Picking a crystal by substitution energy among molybdenum-doped crystals that contain tantalum

Among 13 molybdenum-doped crystals that contain tantalum, I looked for one with a substitution energy of −0.4 eV, give or take 0.1 eV. Each candidate was calculated separately with PBE in VASP 6.6.1. The table below lists the distance to the site's neighbours of each candidate, as known from earlier calculations.

| candidate | crystal structure | defect | mean distance to neighbours (Å) |
|---|---|---|---|
| TiTaAl6 | Cmmm | Mo-doped, cell of 32 atoms | 2.812 |
| Ta5NbC6 | P2/m | Mo-doped, cell of 24 atoms | 2.242 |
| TaNbVN3 | R3 | Mo-doped, cell of 24 atoms | 2.173 |
| TaNb3N4 | P-6m2 | Mo-doped, cell of 32 atoms | 2.219 |
| TaNbC | P3m1 | Mo-doped, cell of 27 atoms | 2.152 |
| TaP | WC type | Mo-doped, −1.2% biaxial strain in the (0001) plane, cell of 36 atoms | 2.506 |
| TiTa2WSi4 | Pmm2 | Mo-doped, cell of 32 atoms | 2.781 |
| ZrTa2WC4 | Cmmm | Mo-doped, cell of 32 atoms | 2.221 |
| Hf2Ta2CN3 | P-6m2 | Mo-doped, cell of 32 atoms | 2.297 |
| TaNbO5 | Pm | Mo-doped, cell of 28 atoms | 1.973 |
| TaNbC2 | R-3m | Mo-doped, cell of 28 atoms | 2.253 |
| Li2TaNbO6 | R-3 | Mo-doped, cell of 40 atoms | 1.961 |
| Ta | bcc | Mo-doped, cell of 32 atoms | 2.819 |

Looking at earlier results for molybdenum-doped crystals that contain tantalum, those with a larger distance to the site's neighbours tend to have a lower substitution energy. I used that to pick candidates.

Mo-doped Ta5NbC6 comes first, at 1.5 eV.

That's too high, so next is a crystal with a larger distance to the site's neighbours: Mo-doped TiTaAl6, at 2.812 Å. It gives 0.0 eV.

Too high. Moving to a larger distance to the site's neighbours, the next candidate is Mo-doped Ta (2.819 Å), which gives −0.4 eV.

This crystal fits −0.4 eV, which means the search is over after three runs.